This search looks for the pressure that brings the lattice parameter c of Zr2HfO6 (P-3m1) to 8.828 Å (tolerance 0.005 Å). Calculations use PBE in Quantum ESPRESSO. The available settings are limited to 0, 2, 4 and 8 GPa, and the answer must be sought among these.

First run at 4 GPa: 8.802 Å. With the value too low and knowing that pressure usually shortens the lattice parameters, we step over to 2 GPa. That run gives 8.825 Å. This falls within the tolerance of the target, and the search ends after two runs.